To find the pressure at which CdTiO3 (R-3) has a minimum direct gap of 3.66 eV (within 0.01 eV), I ran a series of r2SCAN calculations in VASP. The available settings are limited to 0, 2, 4, 6 and 8 GPa, so the answer has to be taken from among these.

At 0 GPa, the calculation gives 3.57 eV.

Since the starting point was an extreme setting and the result was too low, the search can only move in one direction. The next candidate is 2 GPa, and it yields 3.60 eV.

A straight line through the last two runs reaches the target at about 6.0 GPa. The nearest available setting is 6 GPa, which gave 3.66 eV.

This meets the target within the tolerance. The search is complete after three runs.

For reference, the table below lists all runs described above, in the order in which they were made.

| pressure (GPa) | minimum direct gap (eV) |
|---|---|
| 0 | 3.57 |
| 2 | 3.60 |
| 6 | 3.66 |